Goal: find the shear strain between [001] and [100] at which the mean nearest-neighbour distance of WSi2 (I4/mmm) reaches 2.567 Å, within 0.001 Å. We run HSE06 calculations in the unnamed code. We can run the calculations only at 0, +1.8, +3.6 and +5.4 %.

We begin with 0 %, which yields 2.581 Å. Since the first run already uses an extreme setting and its value is too high, the search can only move one way. +1.8 % is next and gives 2.577 Å. From the last two runs a straight line gives roughly +6.3 %. We take +5.4 % as the nearest setting. Result: 2.568 Å. This is within the tolerance, so the search stops here.